Here's the question: at which strain along [100] under uniaxial stress does the uniaxial stress of W3Mo (P2/m) reach −3.409 GPa, to within 0.300 GPa? We answer it with SevenNet-l3i5 calculations in SevenNet 0.13.0. Here the choice is fixed in advance: a run is possible at -1.5, -0.75, +0.75 and +1.5 % and at no other setting.

We start at +0.75 % and get 1.640 GPa. So far the result is too high. We know that more stretching needs more tensile stress. That points us to −0.75 %, which comes out at −1.720 GPa. A linear estimate from the last two runs points to about −1.50 %. Taking the nearest available setting, −1.5 %, we get −3.551 GPa. Here the result is inside the tolerance, and the search is done after three runs.